### Choosing the biaxial strain in the (0001) plane that gives InBSbN (P3m1) a wanted volume per atom

At which biaxial strain in the (0001) plane does the volume per atom of InBSbN (P3m1) come to 17.0 Å³, within 0.1 Å³? This is answered with calculations in VASP, using r2SCAN. Calculations are available only at -1.2, 0, +1.2 and +2.4 %.

A first calculation at 0 % yields 17.4 Å³. The last value was too high. It is known that stretching a crystal usually gives it more volume. We therefore try −1.2 %. With this setting the result is 17.0 Å³. This is within the tolerance of the target. The search stops here.